The question is which share of As replaced by Al gives TaNb2MoAs8 (Cm) a density of states near the Fermi level of 0.285 states/eV per atom, allowing a deviation of 0.001 states/eV per atom. I answer it with CP2K, at the PBE level. Before these calculations I relaxed the crystal structures with a different method, PBEsol. The available settings are limited to 0, 4.17, 6.25 and 12.5 %. No other settings can be run.

The first run, at 4.17 %, gives 0.287 states/eV per atom. Too high. To find the direction I need a second point, and at 12.5 % I obtain 0.374 states/eV per atom. I reverse direction and try 0 %, as the last step went the wrong way. It yields 0.285 states/eV per atom. With this value inside the tolerance, the search is complete after three runs.